Choice of biaxial strain in the (0001) plane for a target density in Sn3N4 (P6_3/m)

At what biaxial strain in the (0001) plane does Sn3N4 (P6_3/m) have a density of 5.943 g/cm³, to within 0.010 g/cm³? I find out with calculations in VASP, using r2SCAN. For this question I am restricted to runs at -3, -2, -1 and 0 %.

The first run, at 0 %, gives 5.859 g/cm³.

With the value too low at this point, I use the fact that stretching a crystal usually lowers its density. Accordingly I run −1 % next, which gives 5.943 g/cm³. The result falls inside the tolerance, and I stop the search at this point.